The question is at which biaxial strain in the (001) plane the minimum direct gap of B3AsN2 (I-4m2) reaches 1.498 eV, within 0.020 eV. We answer it with GLLB-SC calculations in GPAW 26.7.0. Just so it's clear, the relaxation of the structures was done earlier, with PBEsol. The set of possible runs is limited to -1.6, -0.8, 0, +0.8 and +1.6 %.

The first run, at 0 %, gives 1.617 eV. The result is too high. To find out which direction helps, we make a second run at -0.8 %, which comes out at 1.500 eV. That is within the tolerance, so the search ends here, after two runs.